This search uses PBE in VASP to find the biaxial strain in the (100) plane at which GaInO3 (Cm) reaches a strain normal to the plane of -2.45 % within 0.50 %. The available settings are -3, -1.5, +1.5 and +3 %. Any answer therefore has to be one of these values.

To start, we try -3 %, which gives 5.56 %. The result so far is too high. Since a crystal that is stretched in a plane usually gets thinner across it, the next setting should lie on the side that corrects this, so we ran +1.5 %, which gave -2.37 %. This meets the target within the tolerance, and the search stops here. All together, two runs were made.